Screening crystals that contain nickel for a chosen shear modulus

We seek a crystal among 9 crystals that contain nickel with a shear modulus of 78.0 GPa, within 0.7 GPa. The shear modulus is computed for one candidate at a time. The calculations use EAM in LAMMPS 22 Jul 2025. Earlier calculations give the volume per atom of each candidate. The table lists these values.

```json
[
  {"candidate": "Co2NiPt", "structure": "Amm2", "volume per atom (Å³)": 11.6},
  {"candidate": "FeNi2Pd2Pt", "structure": "C2", "volume per atom (Å³)": 12.9},
  {"candidate": "Fe2Ni6Pd3Pt", "structure": "Pmm2", "volume per atom (Å³)": 12.4},
  {"candidate": "Fe2CoNi3Pt2", "structure": "Pmmm", "volume per atom (Å³)": 11.7},
  {"candidate": "CoNi3Pd4", "structure": "R3m", "volume per atom (Å³)": 13.2},
  {"candidate": "FeCo2Ni4Au", "structure": "Pmm2", "volume per atom (Å³)": 11.8},
  {"candidate": "Ni3Au", "structure": "Imm2", "volume per atom (Å³)": 12.5},
  {"candidate": "FeNi7", "structure": "Fm-3m", "volume per atom (Å³)": 11.0},
  {"candidate": "Ni9PdPt2", "structure": "P4/mmm", "volume per atom (Å³)": 11.6}
]
```

Earlier results for crystals that contain nickel show a pattern. Those with a larger volume per atom mostly have a lower shear modulus. This guides the choice. Fe2Ni6Pd3Pt is calculated first. Its shear modulus is 51.4 GPa. The result lies below the target. So we move to a smaller volume per atom. FeNi7, with 11.0 Å³, gives 78.1 GPa. This crystal meets the target of 78.0 GPa. The search stops here.